A search among crystals of two elements for a chosen effective electron mass

Among 15 crystals of two elements, I wanted to find one with an effective electron mass of 0.272 mₑ, allowing 0.020 mₑ. Rather than calculating all of them, I computed the effective electron mass with LDA in GPAW 26.7.0 for one candidate after another.

From earlier calculations, the band gap of each candidate is already known. I list these values in the following table.

```
candidate  structure  band gap (eV)
BaCl2           Pnma          4.633
TiO2        I4_1/amd          2.079
CdS         wurtzite          1.017
SrF2        fluorite          6.952
PtAs2           C2/c          0.345
Sc2Se3         P-3m1          0.837
Na3P        P6_3/mmc          0.511
MgTe        wurtzite          2.446
Rb2Te       P6_3/mmc          1.443
SnO2       CdI2 type          2.064
Al2S3           R-3c          2.325
GeO           P4/nmm          0.705
Al2O3           R-3c          6.306
TiO2           Fd-3m          3.361
WSe2        P6_3/mmc          0.840
```

In earlier results for crystals of two elements, the band gap and the effective electron mass have mostly risen together, a larger band gap going with a larger effective electron mass. I follow this trend in picking the next candidate. For BaCl2, the first candidate, I obtain 0.637 mₑ. As the value is too high, I went on to CdS, whose band gap of 1.017 eV is smaller. The calculation gives 0.112 mₑ. On a linear estimate, the target corresponds to a band gap of about 2.119 eV. Among the candidates not yet tried, TiO2 (I4_1/amd) is closest with 2.079 eV. Its result is 0.538 mₑ. A linear estimate from the last two results places the target near a band gap of 1.416 eV. The closest remaining candidate is Rb2Te (1.443 eV), which gives 0.206 mₑ. A straight line through the last two results puts the target at a band gap of about 1.569 eV. Of the remaining candidates, SnO2 comes nearest, at 2.064 eV, and it gives 0.277 mₑ. This crystal is the one sought, and five runs were enough to find it.